Screening crystals that contain tantalum by formation energy

For 9 crystals that contain tantalum, PBE+D3(BJ) calculations in VASP determine the formation energy one crystal at a time until one matches −0.216 eV/atom within 0.020 eV/atom.

Earlier calculations give the mean nearest-neighbour distance of each candidate, listed below.

```json
[
  {"candidate": "TaMoTe2Se2", "structure": "P-6m2", "mean nearest-neighbour distance (Å)": 2.67},
  {"candidate": "TiTa2MoS8", "structure": "Pmm2", "mean nearest-neighbour distance (Å)": 2.43},
  {"candidate": "TaPtTe4", "structure": "P2/m", "mean nearest-neighbour distance (Å)": 2.74},
  {"candidate": "TaReSe3S", "structure": "P3m1", "mean nearest-neighbour distance (Å)": 2.51},
  {"candidate": "TaMoAs2Cl2", "structure": "P-6m2", "mean nearest-neighbour distance (Å)": 2.56},
  {"candidate": "TaPtTe4", "structure": "C2/m", "mean nearest-neighbour distance (Å)": 2.74},
  {"candidate": "TaPI", "structure": "P3m1", "mean nearest-neighbour distance (Å)": 2.60},
  {"candidate": "Ta2PBrN2", "structure": "Pc", "mean nearest-neighbour distance (Å)": 2.22},
  {"candidate": "TaSbS4", "structure": "P3m1", "mean nearest-neighbour distance (Å)": 2.55}
]
```

This trend holds for crystals that contain tantalum in earlier results: as the mean nearest-neighbour distance gets larger, the formation energy mostly gets higher. It guides which candidate comes next.

For TiTa2MoS8, the first candidate, the calculation yields −1.111 eV/atom.

The result falls short of the target. We pick TaPtTe4 (C2/m), with a larger mean nearest-neighbour distance of 2.74 Å, and obtain −0.204 eV/atom.

With this result inside the tolerance, the search is complete.